**Biaxial strain in the (001) plane and the minimum direct gap of Al2SbAs (P-4m2)**

For Al2SbAs (P-4m2), the biaxial strain in the (001) plane is sought at which the minimum direct gap equals 1.409 eV, with a tolerance of 0.004 eV. The values are obtained from calculations with G0W0@PBE in VASP 6.6.1. The crystal structures used in these calculations had previously been relaxed with PBEsol. The set of permitted settings comprises -2, -1, 0, +1 and +2 % and nothing beyond these.

The search begins at 0 %, where the result is 1.390 eV. As the value is too low and the direction of change is not yet known, a second run at -1 % is performed, with a result of 1.402 eV. The last two runs, joined by a straight line, indicate the target at roughly -1.6 %. The closest setting that can be used is -2 %, where the result is 1.411 eV. With this result the target of 1.409 eV is met within the tolerance, and the search is complete.